This memo tracks a search on GaAl3N4 (P3m1). The share of Ga replaced by In is varied until the band gap is 2.676 eV within 0.100 eV. All runs use PBEsol in VASP. We can run at 0, 33.3, 66.7 and 100 % and at no other setting.

We begin at 0 % and get 3.299 eV. The first run used a setting at the end of the range. Its result was too high. Only settings on one side remain. The next run uses 33.3 %. It gives 2.674 eV. The result is close enough to 2.676 eV. The search ends here, after two runs.